This section determines the share of Zn replaced by Be required for Mg3Zn3Cd2S8 (Cmm2) to reach a volume per atom of 20.2 Å³ within 0.1 Å³. All runs were performed in UPET at the PET-OMat-S level. Calculations are available only at 0, 33.3, 66.7 and 100 %.

At 66.7 %, the first calculation yielded 20.9 Å³.

The value exceeds the target, and with a single point the direction of change is unknown. A second calculation at 100 % gave 20.2 Å³.

This lies within the tolerance, and the search was completed.